We look among 10 crystals of space group P3m1 for one with an effective electron mass of 0.356 mₑ, within 0.020 mₑ. The effective electron mass is calculated for one candidate at a time, with PW91 in GPAW 26.7.0. Before these calculations, all structures had been relaxed with PBE. Earlier calculations give the band gap of each candidate:

```
candidate   band gap (eV)
AlGa5In2N8          0.557
Zn5Hg3S8            0.498
Sc5AlIn2N8          1.496
Si5SnC6             0.805
Pb8Te3Se4S          0.957
AlInB2N4            0.619
CuAgBr2             0.386
Cd8TeSe7            0.424
Al6AsP5             1.633
MgZn2Hg3S6          0.309
```

This trend holds for crystals of space group P3m1 in earlier results: a larger band gap mostly means a larger effective electron mass. It guides the next choice.

For Zn5Hg3S8, the first candidate, the effective electron mass is 0.090 mₑ. Since the value is too low, we try Sc5AlIn2N8. Its band gap of 1.496 eV is larger. The result is 0.321 mₑ. Since this is too low, a crystal with a larger band gap is taken next: Al6AsP5, with a band gap of 1.633 eV, which gives 0.353 mₑ. It meets the target within the tolerance. The search ends after three runs.